Among 11 crystals of space group P3m1, one with a minimum direct gap of 2.896 eV (tolerance 0.090 eV) is sought. The minimum direct gap is calculated candidate by candidate using HSE06 in VASP 6.6.1. The geometries come from an earlier relaxation with r2SCAN.

For each candidate, the mean atomic mass is known in advance:

\begin{tabular}{lr}
\hline
candidate & mean atomic mass (u) \\
\hline
AlGaIn4P6 & 62 \\
In6As5P & 91 \\
Zn3TeS2 & 65 \\
MgZn2SeS2 & 50 \\
MgZn3Se2S2 & 55 \\
ZnS & 49 \\
Al2BP3 & 26 \\
Ga6As5P & 69 \\
Al6As5P & 47 \\
Zn2BeTeSe2 & 71 \\
ScAlN2 & 25 \\
\hline
\end{tabular}

For crystals of space group P3m1, previous results suggest that the minimum direct gap is mostly smaller when the mean atomic mass is higher, and the candidates are chosen with this in mind.

The first calculation, for ScAlN2, gives a minimum direct gap of 4.517 eV.

Too high, so MgZn3Se2S2 is chosen next for its higher mean atomic mass of 55 u. Its result is 2.766 eV.

A linear estimate from the last two results points to a mean atomic mass of roughly 53 u. The closest remaining candidate is MgZn2SeS2, at 50 u, which gives 2.849 eV.

This crystal is therefore the one that was looked for, and no further candidates need checking.